In search of the right thickness of a film with (110) faces: the minimum direct gap of CdSe (zinc blende)

For CdSe (zinc blende), I searched for the thickness of a film with (110) faces that sets its minimum direct gap to 1.11 eV, within 0.02 eV, using PBEsol in GPAW 26.7.0. Only the following settings could be computed: 6.5, 8.6, 10.8 and 12.9 Å.

I started at 10.8 Å and got 1.21 eV.

The result is too high, and I do not yet know which way to turn. At 6.5 Å, I get 1.46 eV.

Wrong direction. On the other side, at 12.9 Å, the result is 1.12 eV.

Since this is within the tolerance, there was no need for another run.

Here is the full record of those runs, in the order they were made.

| thickness (Å) | minimum direct gap (eV) |
|---|---|
| 10.8 | 1.21 |
| 6.5 | 1.46 |
| 12.9 | 1.12 |